We want the share of Ga replaced by Ge that brings the lattice parameter a of GaSb (zinc blende) to 6.113 Å, give or take 0.003 Å. Calculations with PBEsol, run in GPAW, are used to find it. Runs can only be done at 0, 6.25, 12.5 and 25 %. Nothing in between is available.

Starting at 25 %, the result is 6.166 Å. Value too high on the first run, at the limit of the range. With only one side left to try, 6.25 % is the obvious next step. It returns 6.132 Å. Right direction, too short a step. Moving on to 0 % gives 6.112 Å. That is near enough to 6.113 Å. Search finished after three runs. For the record, interpolation gives about 0.31 % as the setting for exactly 6.113 Å.